Looking for a target density among crystals that contain silicon

The goal: among 8 crystals that contain silicon, find a density of 7.2 g/cm³. Within 0.3 g/cm³ is fine. The density comes from RPBE, run in SIESTA 5.4.2, candidate by candidate. What we know going in is the mean atomic mass of every candidate:

| candidate | structure | mean atomic mass (u) |
|---|---|---|
| Si3N4 | P6_3/m | 20.0 |
| SiGeO4 | C222_1 | 27.5 |
| NiIrSi | Amm2 | 93.0 |
| La3Si2N3O4 | Immm | 48.2 |
| Co2PdRuSi8 | P4/mmm | 45.8 |
| WSi2 | P4/mmm | 80.0 |
| LaAlAu3Si | P2/m | 130.8 |
| Pd2Si | I4/mmm | 80.3 |

For crystals that contain silicon, a higher mean atomic mass mostly goes with a higher density. That is what earlier results show. So it guides our choice. Start with NiIrSi. It comes out at 11.7 g/cm³. Above target. Next is La3Si2N3O4, whose mean atomic mass is lower, at 48.2 u. We get 6.5 g/cm³. Below target. Next is WSi2, whose mean atomic mass is higher, at 80.0 u. We get 8.1 g/cm³. So the search ends without a match. From what we have seen, and from the rule we used, the right crystal would have its mean atomic mass between 48.2 u and 80.0 u. No remaining candidate has that. The closest was La3Si2N3O4, with 6.5 g/cm³.